The task: find the biaxial strain in the (001) plane that gives Sr2SnO4 (I4/mmm) a band gap of 4.36 eV, within 0.03 eV. We calculate with HSE06@PBE in GPAW. All structures are first relaxed with r2SCAN. Only then do we compute the values. The runs exist for -2, -1, 0, +1 and +2 %, and for no other settings.

We begin with +2 %. This gives 4.24 eV. With the first run placed at the extreme end of the range and its result too low, the search could only move in one direction. 0 % was therefore tried next, giving 4.48 eV. A straight line through the last two runs reaches the target at about +1.0 %. The nearest available setting is +1 %. It gives 4.36 eV. This is close enough. We end the search here.